## Films that contain arsenic: selection by ionisation energy

This search covers 9 films that contain arsenic. The target is an ionisation energy of 4.662 eV, within 0.050 eV, calculated with HSEsol in VASP for one candidate at a time. Before these calculations, the structures were relaxed with r2SCAN, which is not the method used here.

The band gap of every candidate is known from previous calculations and is tabulated as follows.

| candidate | crystal structure | film | band gap (eV) |
|---|---|---|---|
| AlInAs2(11-20) | P3m1 | 4.1 Å | 2.550 |
| KHgAs(11-20) | P6_3/mmc | 9.0 Å | 1.405 |
| Ga2In2SbAs3(010) | Cm | 6.3 Å | 0.775 |
| AlAs(110) | zinc blende | 8.0 Å | 1.820 |
| Al3AsPN(11-20) | P3m1 | 3.7 Å | 2.422 |
| RbPb2AsBr2(11-20) | P-6m2 | 4.3 Å | 1.861 |
| InAs(11-20) | wurtzite | 4.3 Å | 2.432 |
| GaIn2AsP2(010) | Cc | 18.5 Å | 1.619 |
| AlGaSbAs(11-20) | R3m | 8.3 Å | 1.441 |

For films that contain arsenic, previous results indicate that the ionisation energy is mostly higher where the band gap is larger. Candidates are chosen accordingly.

First, InAs(11-20) is calculated, giving 5.797 eV. The value lies above the target. The next candidate has a smaller band gap: KHgAs(11-20), at 1.405 eV, which gives 4.333 eV. A straight line through the last two results puts the target at a band gap of about 1.636 eV. Of the candidates left, GaIn2AsP2(010) comes nearest (1.619 eV), and it gives 5.564 eV. Drawing a straight line through the two latest results gives a band gap of about 1.462 eV. AlGaSbAs(11-20), with 1.441 eV, is closest among those left and yields 5.344 eV. Status: no match. Wanted band gap: between 1.405 eV and 1.441 eV, as inferred from the results so far and the search rule. Untried candidates in that range: none. Closest result: KHgAs(11-20), 4.333 eV.